# GaInP2 (R3m): biaxial strain in the (0001) plane required for a given band gap

For GaInP2 (R3m), the biaxial strain in the (0001) plane giving a band gap of 1.146 eV, to within 0.020 eV, was sought through a series of calculations with GLLB-SC in GPAW. Before these calculations, all structures had been relaxed using PBEsol. The available settings were limited to -1.5, 0, +1.5 and +3 %, and no runs were made at other values.

The search began at 0 %, where the calculation gave 1.485 eV.

Because the value was too high and the direction of change was not yet known, +3 % was tried next, with a result of 1.153 eV. This met the tolerance, and the search stopped after two runs.